The question was at which biaxial strain in the (001) plane the mean nearest-neighbour distance of GeSnBi4Te8 (C2/m) reaches 3.066 Å, to within 0.001 Å. I've tried to answer it with PBE calculations in VASP 6.6.1. I should mention that I'm limited to -2.25, -1.5, -0.75 and 0 %, and runs at any other setting aren't possible.

I started at 0 %, which gave 3.071 Å.

Because stretching a crystal usually moves its atoms apart, a value that is too high tells you which side of the range to search. I therefore went to -0.75 % and got 3.065 Å.

That falls within the tolerance, so no further runs were needed.